**Tuning the transverse strain of HfTiMo2 (P2/m) through the strain along [010] under uniaxial stress**

To find the strain along [010] under uniaxial stress at which HfTiMo2 (P2/m) attains a transverse strain of 0.3 %, within 0.1 %, we performed a series of PBEsol calculations with GPAW. Since runs are possible only at -1.6, -0.8, +0.8 and +1.6 %, the answer is restricted to these values.

The search started from +0.8 %, which gives a value of -0.3 %.

It is known that a crystal that is stretched in one direction usually shrinks across it. As the current result was too low, this pointed to -1.6 % as the next setting, and the run there gave 0.6 %.

From a linear estimate through the previous two runs, the target should lie at about -0.80 %. The closest setting that can be used is -0.8 %, and it gives 0.3 %.

This value lies within the tolerance, so the search was complete after three runs.